Selecting crystals with the half-Heusler structure by their density

Calculations with rev-vdW-DF2 in CP2K were used to find which of 12 crystals with the half-Heusler structure has a density of 6.86 g/cm³, within 0.20 g/cm³. We calculated one candidate at a time.

The mean atomic mass of each candidate is already known and is listed below.

| candidate | mean atomic mass (u) |
|---|---|
| LuPdBi | 163.5 |
| AlCuIr | 94.2 |
| ScAuSn | 120.2 |
| ZrPdSi | 75.2 |
| RuWSi | 104.3 |
| AlCuAg | 66.1 |
| AlCuRu | 63.9 |
| VRuSi | 60.0 |
| LiAuSb | 108.6 |
| LiZnP | 34.4 |
| HfPdSi | 104.3 |
| TiPdSi | 60.8 |

Earlier results for crystals with the half-Heusler structure show that those with a higher mean atomic mass mostly have a higher density. This trend guides the choice of candidates.

We started with VRuSi, which gave 6.42 g/cm³. With the result below the target, we turned to AlCuRu, whose mean atomic mass of 63.9 u is higher. It yielded 6.96 g/cm³. It is therefore the crystal that was looked for. The search required two runs.